The task is to find the number of layers at which AlHO2 (Cmc2_1) has a band gap of 5.00 eV, give or take 0.01 eV. We use r2SCAN+D3(BJ) in VASP 6.6.1 and try one setting after another. Only 1, 2, 3 and 5 layers are available as settings for the runs, and any answer must be chosen from among them.

At 3 layers, the starting point of the search, the result is 5.20 eV.

The value is above the target. Since one run does not show the direction, we try 1 layer next and get 5.00 eV.

This is close enough to 5.00 eV to count as a match, so no further runs are needed. In total we made two runs.